We look among 12 crystals that contain carbon for a mean nearest-neighbour distance of 2.323 Å, within 0.030 Å. The mean nearest-neighbour distance is computed for a single candidate at a time, using SevenNet-l3i5 in SevenNet 0.13.0.

We already know the mean atomic mass of all candidates. Here it is.

```
candidate  structure  mean atomic mass (u)
TiTaNbC3       P-3m1                 59.63
SrCaC2O6      Pmc2_1                 24.77
Ta3AlC         Pm-3m                116.37
SiC3            P3m1                 16.03
Na4SrCS        P-6m2                 31.95
TiTaNbC3        Imm2                 59.63
TaNb2P2C          Cm                 73.45
Nb2GaC      P6_3/mmc                 66.89
Mn3InC         Pm-3m                 58.33
Ge5C            P2/m                 62.53
CaGaC         P4/nmm                 40.60
ZrNbC           P3m1                 65.38
```

A rule of thumb guides the next pick. In earlier results for crystals that contain carbon, those with a higher mean atomic mass mostly have a larger mean nearest-neighbour distance. First up is ZrNbC, with a mean nearest-neighbour distance of 2.238 Å. That falls short. Next is TaNb2P2C, whose mean atomic mass is higher at 73.45 u. The calculation yields 2.350 Å. So the search has found its crystal. It took two runs.